## Which of the crystals that contain aluminium comes closest to the wanted formation energy

We want to find, among 11 crystals that contain aluminium, one whose formation energy is -0.996 eV/atom to within 0.100 eV/atom. Each candidate is calculated in turn with AM05 in Quantum ESPRESSO. From previous calculations we already know the mean nearest-neighbour distance of each candidate. These values are listed here.

| candidate | structure | mean nearest-neighbour distance (Å) |
|---|---|---|
| ScAlO3 | R-3 | 1.936 |
| TaAlO4 | I-4m2 | 1.941 |
| NbAlW2 | Heusler | 2.734 |
| AlRu3 | Pm-3n | 2.461 |
| ScAl3N4 | P-43m | 1.936 |
| Al2CO | R-3m | 1.958 |
| Al2CuPd | P-3m1 | 2.503 |
| Al2NiAg | P-6m2 | 2.525 |
| Sc2AlInN4 | Pmmm | 2.152 |
| AlCu3 | Pm-3n | 2.364 |
| Al3Ni | R-3m | 2.536 |

To pick candidates, we rely on what earlier results for crystals that contain aluminium show: those with a larger mean nearest-neighbour distance mostly also have a higher formation energy.

For TaAlO4, the first candidate, the calculation yields -2.807 eV/atom.

Below target. The next choice is AlRu3, with a larger mean nearest-neighbour distance of 2.461 Å. Its result is 0.090 eV/atom.

That is too high, so a crystal with a smaller mean nearest-neighbour distance is next: Sc2AlInN4, whose mean nearest-neighbour distance is 2.152 Å. It gives -1.124 eV/atom.

Because the result is too low, we choose AlCu3 next, whose mean nearest-neighbour distance of 2.364 Å is larger. Its value is -0.149 eV/atom.

The search is closed without a match. In the course of four runs, the computed results and the search rule together indicated that the crystal we want should have a mean nearest-neighbour distance between 2.152 Å and 2.364 Å, yet none of the candidates still left to try has a mean nearest-neighbour distance in that span. The closest we came was with Sc2AlInN4, at -1.124 eV/atom.